Target: a mean nearest-neighbour distance of 2.515 Å (within 0.001 Å) for WSe2 (P6_3/mmc). The shear strain between [11-20] and [1-100] is varied and each setting is calculated with r2SCAN+D3(BJ) in the unnamed code. The answer is limited to the computed settings, which are 0, +1.2, +2.4 and +3.6 %.

The search begins at 0 % with a result of 2.528 Å. Because the first run, at the end of the range, gave too high a value, all remaining candidates lie on one side. The next is +1.2 %, with a result of 2.524 Å. A linear estimate through the last two points gives about +3.9 %, so the next run is at +3.6 %. It yields 2.515 Å. This value is close enough to 2.515 Å, so no further runs are needed. Total: three runs.